Matching the density of Cd3HgTe4 (Cm) to a target by changing the share of Te replaced by S

Calculations with PBEsol in VASP are used to find at which share of Te replaced by S the density of Cd3HgTe4 (Cm) comes to 6.110 g/cm³, within 0.030 g/cm³. Only the settings 0, 25, 50, 75 and 100 % can be used.

At 75 %, the first run gives 5.833 g/cm³.

Too low. A second run at 25 % is needed to see the trend. It gives 6.215 g/cm³.

A straight line through the last two runs reaches the target at about 39 %. The nearest available setting is 50 %. It gives 6.054 g/cm³.

The search ends without a match. The target of 6.110 g/cm³ sits between the results for 25 % and 50 %. These settings are adjacent, and neither result is close enough. The best is 50 %, giving 6.054 g/cm³. Interpolating linearly gives an estimate of about 41 %.